**Locating a wanted shear modulus among crystals with the Heusler structure**

Among 10 crystals with the Heusler structure, which one has a shear modulus of 74.15 GPa to within 2.00 GPa? I find out by calculating candidates one by one with PET-OMat-S, in UPET.

From earlier calculations, the candidates have the volumes per atom shown here.

```
candidate  volume per atom (Å³)
Ti2CrPt                   14.75
ZnNi2Pb                   14.85
LiAl2Ir                   13.75
Mn2CrSn                   13.95
ScInAg2                   19.62
TiCu2Ag                   14.34
LiIn2Ir                   17.52
Al2CoIr                   12.77
TiTaRu2                   15.29
LiGa2Ir                   14.21
```

For crystals with the Heusler structure, earlier results show that a lower shear modulus mostly comes with a larger volume per atom. This guides my choice among the candidates. A first calculation, for ScInAg2, gives a shear modulus of 25.86 GPa. The value falls short of the target. Next comes TiTaRu2, with a smaller volume per atom of 15.29 Å³, and it gives 73.73 GPa. The search is complete after two runs, since this is the crystal sought.